The aim is to find, among 9 crystals that contain phosphorus, one with a minimum direct gap of 2.198 eV, within 0.070 eV. We calculate the minimum direct gap for one candidate at a time with HSE06@PBE in GPAW. For the structures, we relied on a prior relaxation with PBEsol. We already have the mean atomic mass for all candidates, as shown here:

```
candidate	mean atomic mass (u)
Al2In3As2P3 (Cm)	64.12
Al2BP3 (P3m1)	26.28
SrLiP (P-62m)	41.84
Mg3P2 (P-3m1)	26.97
Al2Ga3AsP4 (Cm)	46.20
LaAlAsP (Pmm2)	67.95
KSrIn3P4 (P-43m)	66.12
Al6P5N (P31m)	27.56
Al2Ga2AsP3 (Amm2)	45.16
```

The choice is guided by earlier results for crystals that contain phosphorus, where the minimum direct gap is mostly smaller when the mean atomic mass is higher. The search begins with KSrIn3P4, at 0.918 eV. The result is below the target, so the next candidate should have a lower mean atomic mass. Al6P5N, with 27.56 u, comes out at 2.471 eV. Since that is too high, we pick SrLiP, whose mean atomic mass is higher at 41.84 u. Its result is 2.164 eV. This crystal is the one we were after, and the search ends.